**How the strain along [001] under uniaxial stress sets the transverse strain of SiO2 (P4_12_12)**

We want to find the strain along [001] under uniaxial stress at which the transverse strain of SiO2 (P4_12_12) reaches -0.169 %, within 0.020 %. To answer this, we run SevenNet-l3i5 calculations in SevenNet 0.13.0. For this question, results are available only for -2, -1, +1 and +2 %.

We start with +2 % and obtain 0.194 %. Too high at the first, end-of-range setting. That leaves settings on one side only. The next, +1 %, gives 0.098 %.

By a linear estimate through the last two runs, the target lies near -1.8 %. The run at -2 %, the nearest available setting, gives -0.176 %. The result is within the tolerance of the target value, so no further runs are needed. In total the search took three runs.